For Al4NiRhMo2 (R-3m), at which pressure does the mean nearest-neighbour distance come to 2.546 Å within 0.002 Å? This is settled by MACE-MPA-0 calculations in MACE. For reference, the available settings are 0, 4, 8 and 12 GPa, and no others.

At 4 GPa the calculation returns 2.562 Å.

Current result too high. Physically, pressure usually brings the atoms closer together. That points towards 8 GPa, which returns 2.546 Å.

That is within the tolerance of the target, so the search stops here after two runs.